For ScAlInN3 (I4mm), we search for the strain along [110] under uniaxial stress that yields a band gap of 0.767 eV, allowing a deviation of 0.005 eV. Each trial is a calculation with PBEsol in VASP. Runs can be made at -1, 0, +1 and +2 %, but not at values in between or beyond these.

At 0 %, the initial run gives a value of 0.732 eV.

Because the value falls short of the target and one point alone does not reveal the trend, we add a run at -1 %, which yields 0.702 eV.

From the last two points, a straight line hits the target at about +1.2 %. Running at +1 %, as close as the settings allow, yields 0.770 eV.

This lies within the tolerance of the target, so the search ends here.